# Comparing crystals of two elements against a target effective electron mass

Calculations with PBE+SOC, run in Elk, are made one candidate at a time to find which of 8 crystals of two elements reaches an effective electron mass of 0.35 mₑ, within 0.01 mₑ. Before these calculations, all structures were relaxed with r2SCAN. The minimum direct gap of each candidate is known from earlier calculations and is listed below.

| candidate | minimum direct gap (eV) |
|---|---|
| KBr | 4.27 |
| KF | 6.24 |
| LiCl | 6.41 |
| NaCl | 5.15 |
| InCl | 1.41 |
| KCl | 5.16 |
| BaO | 2.07 |
| KI | 3.63 |

For crystals of two elements, earlier results suggest that the minimum direct gap and the effective electron mass tend to rise together. Candidates with a larger minimum direct gap are therefore expected to have a larger effective electron mass. The first candidate is LiCl, and its effective electron mass comes out as 0.47 mₑ. The result lies above the target. The next candidate therefore has a smaller minimum direct gap: KI, at 3.63 eV, which gives 0.33 mₑ. Next comes KBr, whose minimum direct gap of 4.27 eV is closest to the linear estimate of 4.03 eV. Its result is 0.38 mₑ. The search ends here without a match. From the results so far and the rule that guided the search, the wanted crystal should have a minimum direct gap between 3.63 eV and 4.27 eV, but none of the untried candidates falls in that range. The closest result came from KI, at 0.33 mₑ.